From a set of 12 crystals that contain magnesium, a crystal with a maximum zone-centre phonon frequency without LO shift of 324 cm⁻¹, within 10 cm⁻¹, is to be found by successive WC calculations with SIESTA 5.4.2.

The table below lists the previously known mean atomic mass of each candidate.

| candidate | mean atomic mass (u) |
|---|---|
| MgHfN2 (I4_1/amd) | 57.7 |
| CaMg2BiP (P3m1) | 65.7 |
| Mg2HgTe2Se (P3m1) | 97.2 |
| MgSe (wurtzite) | 51.6 |
| MgS3 (P-42_1m) | 30.1 |
| LuMg2 (P6_3/mmc) | 74.5 |
| MgZnTeSe (Pmm2) | 74.1 |
| MgGa2P2 (R-3m) | 45.1 |
| MgSc2S4 (spinel) | 34.6 |
| MgGeH6 (R-3) | 12.9 |
| MgCdS2 (R3m) | 50.2 |
| MgTe (P6_3mc) | 76.0 |

Among crystals that contain magnesium, a lower maximum zone-centre phonon frequency without LO shift has mostly been found together with a higher mean atomic mass in earlier work. The selection is guided accordingly.

1. For MgTe, chosen as the starting candidate, the maximum zone-centre phonon frequency without LO shift is found to be 289 cm⁻¹.
2. As the result is too low, MgZnTeSe is calculated next, its mean atomic mass of 74.1 u being lower. It yields 281 cm⁻¹.
3. Contrary to expectation, the result for MgZnTeSe departs further from the target. The mean atomic mass thus provides only a partial guide, and the search goes on. As the result is too low, CaMg2BiP is calculated next, its mean atomic mass of 65.7 u being lower. It yields 291 cm⁻¹.
4. The target is estimated at a mean atomic mass of about 38.0 u by a straight line through the last two points, and MgSc2S4, with 34.6 u, is the closest remaining choice. It gives 363 cm⁻¹.
5. From a straight line through the two most recent results, a mean atomic mass of about 51.4 u is expected to meet the target. MgSe (51.6 u) comes closest among those left and gives 290 cm⁻¹.
6. A linear estimate from the last two results puts the target near a mean atomic mass of 43.7 u. The nearest remaining candidate, MgGa2P2, with 45.1 u, yields 319 cm⁻¹.

With this value, the target of 324 cm⁻¹ is reached, and this crystal was taken as the answer after six runs.